# Finding the biaxial strain in its plane that gives Sn2SeS (single layer) the right minimum direct gap

The aim here is to find the biaxial strain in its plane at which the minimum direct gap of Sn2SeS (single layer) reaches 1.014 eV, within 0.006 eV. Calculations with PBEsol in SIESTA provide the answer. Because runs can only be performed at 0, +0.75, +1.5 and +2.25 %, the question comes down to choosing among these settings.

To begin with, a run at +0.75 % gives 1.052 eV. Since the value is too high and the direction is not yet known, a second run is made at +2.25 %. It yields 1.138 eV. A straight line through the last two runs reaches the target at about +0.09 %. The nearest available setting is 0 %, which gives 1.016 eV. That falls inside the tolerance, which brings the search to a close.